Our goal is a crystal with a minimum direct gap of 3.9 eV, within 0.1 eV, chosen from 15 crystals of three elements. The calculations use HSEsol in the unnamed plane-wave code, and we run them for one candidate at a time. Before these calculations, the crystal structures had been relaxed with PBEsol. The table below lists the mean atomic mass of each candidate, which is already known:

| candidate | mean atomic mass (u) |
|---|---|
| Cs2SnCl6 (Fm-3m) | 66.36 |
| InCuO2 (R-3m) | 52.59 |
| GaAlP2 (R3m) | 39.66 |
| Al2In3Sb5 (Imm2) | 100.72 |
| Cd3SeS2 (Imm2) | 80.05 |
| KLiO (I4/mmm) | 20.68 |
| Zr3Ge3N8 (Imm2) | 43.12 |
| Si5SnC6 (P3m1) | 27.60 |
| Zn3Hg2S5 (R3m) | 75.76 |
| SrTiO3 (cubic perovskite) | 36.70 |
| LaScO3 (P3m1) | 46.37 |
| ScAl2N3 (P6_3mc) | 23.49 |
| GaIn2N3 (P3m1) | 56.90 |
| Zn2CdTe3 (I-4m2) | 104.33 |
| Li2AuCl3 (P-3m1) | 52.87 |

Earlier calculations on crystals of three elements show a trend that guides our choice: crystals of this kind with a higher mean atomic mass mostly have a smaller minimum direct gap.

Our first choice is Zn2CdTe3, and the calculation gives 1.9 eV. Too low, so next comes Cs2SnCl6 with a lower mean atomic mass of 66.36 u, giving 3.9 eV. Because this result is within the tolerance, this crystal is the one we were looking for.